Calculations with revPBE in GPAW 26.7.0 determine at which pressure the net spin moment per atom of ScNbFe4 (P-6m2) reaches 0.92 μB within 0.01 μB. The structures had been relaxed with PBE before these calculations. Calculations are available only at 0, 2.5, 5 and 7.5 GPa.

A first run at 0 GPa gives 0.99 μB. The first run, at the limit of the available settings, gave too high a value. Only the settings on one side are left, and 2.5 GPa is tried next: 0.96 μB.

From a straight line through the last two results, the target lies at about 5.8 GPa. We run at 5 GPa, the nearest setting available, and obtain 0.92 μB. This is within tolerance of the target, and the search ends.